The target is a lattice parameter a of 5.84 Å, within 0.02 Å. The candidates are 11 crystals with the Heusler structure that contain copper. They are calculated one after the other with MACE-MPA-0 in MACE. The mean atomic mass is known for every candidate. It is given below:

```
candidate  mean atomic mass (u)
Al2CuIr                    77.4
AlCu2W                     84.5
Al2NiCu                    44.1
ZrCu2Au                   103.8
Al2CuRh                    55.1
NiCu2Sn                    76.1
CuPd2Sn                    98.8
Li2CuSb                    49.8
AlCu2Pt                    87.3
Ni2CuSn                    74.9
MnAlCu2                    52.3
```

Earlier results for crystals with the Heusler structure that contain copper show that a higher mean atomic mass mostly goes with a larger lattice parameter a. This guides the choice among these candidates. First comes AlCu2W. The calculated lattice parameter a is 5.99 Å. The result is above the target, so we pick a crystal with a lower mean atomic mass. This is Ni2CuSn, with 74.9 u. It yields 5.97 Å. Since the result is too high, the next choice is Al2CuRh, with a lower mean atomic mass of 55.1 u. The calculation gives 5.97 Å. Too high. Next comes Al2NiCu, whose mean atomic mass is lower at 44.1 u. Its result is 5.84 Å. The result matches the target within the tolerance. The search ends with this crystal after four runs.